Sought: a crystal among 13 crystals that contain oxygen with a density of 5.47 g/cm³, to within 0.20 g/cm³. Calculations use MACE-MPA-0 in MACE, one candidate after another.

Each candidate comes with a known mean atomic mass:

| candidate | mean atomic mass (u) |
|---|---|
| Na6MgO4 (P6_3mc) | 20.57 |
| Zn6HgO7 (C2/m) | 50.35 |
| CaLa2TiO6 (R-3) | 46.18 |
| Zr2GeSnO8 (Amm2) | 41.81 |
| SrPb3O4 (I4mm) | 96.65 |
| Ti2GeSnO8 (Immm) | 34.59 |
| HfGe3O8 (I4/mmm) | 43.70 |
| LiLaSn2O6 (Pmm2) | 47.93 |
| AlNO4 (P3_221) | 17.50 |
| LiCu3O8 (Amm2) | 27.13 |
| GaPbO2 (P6_3/mmc) | 77.23 |
| HfTi2GeO8 (C222) | 39.57 |
| TaFePb2O6 (Pmma) | 74.72 |

Within crystals that contain oxygen, mean atomic mass and density mostly rise together in earlier results, with a higher mean atomic mass giving a higher density. This guides which candidate comes next.

1. SrPb3O4 comes first. Its density is 7.14 g/cm³.
2. Too high, so the search moves to a lower mean atomic mass. GaPbO2, at 77.23 u, gives 6.62 g/cm³.
3. Linear estimate from the last two results: a mean atomic mass of about 34.28 u. The closest remaining candidate is Ti2GeSnO8, at 34.59 u, giving 5.25 g/cm³.
4. The last two results, joined by a straight line, suggest a mean atomic mass of about 41.44 u. Among the remaining crystals, Zr2GeSnO8 at 41.81 u is closest. It gives 6.01 g/cm³.
5. A linear estimate puts the target near a mean atomic mass of 36.68 u, so HfTi2GeO8, the nearest remaining at 39.57 u, comes next. The result is 5.42 g/cm³.

Its result matches the target of 5.47 g/cm³ within the tolerance, and the search stops after five runs.